### Which of the crystals that contain gallium has the wanted longitudinal speed of sound

r2SCAN calculations in the unnamed code are used to find, among 16 crystals that contain gallium, one with a longitudinal speed of sound of 7.9 km/s. A result within 0.2 km/s counts as a match. Candidates are calculated one by one.

Below is the mean nearest-neighbour distance for every candidate. These values were calculated earlier.

```
candidate    structure  mean nearest-neighbour distance (Å)
GdGaO3             R3c                               2.0166
GaIn3N4          P-43m                               2.0445
LiGa             Fd-3m                               2.6717
Ga2InN3           Imm2                               1.9770
ScGaO3          P6_3cm                               1.9594
MgGaInTe4          I-4                               2.6919
TiGa2Ag          I-4m2                               2.7328
CaMgGaAgSe4        I-4                               2.5252
GaNi5P          P4/mmm                               2.3008
Ta3GaRu2        P4/mmm                               2.7427
GaIn2P3           P3m1                               2.4558
AlGaIn2Se6       P-6m2                               2.5799
GaIn3SbP3          R3m                               2.5016
Al3GaIn2Sb6       P3m1                               2.6991
AlGaBSb3          Imm2                               2.5057
Sc3GaN4           Pmmm                               2.1958
```

For crystals that contain gallium, the longitudinal speed of sound mostly falls as the mean nearest-neighbour distance rises. Earlier results show this. The choice of the next candidate follows it.

First candidate: MgGaInTe4, with a longitudinal speed of sound of 3.1 km/s. The value falls short. Moving to a smaller mean nearest-neighbour distance, the next candidate is Ga2InN3 (1.9770 Å). It gives 6.7 km/s. The result is below the target. The next candidate should have a smaller mean nearest-neighbour distance. ScGaO3, at 1.9594 Å, gives 8.0 km/s. The search ends with this crystal, after three runs. Its result is within the tolerance.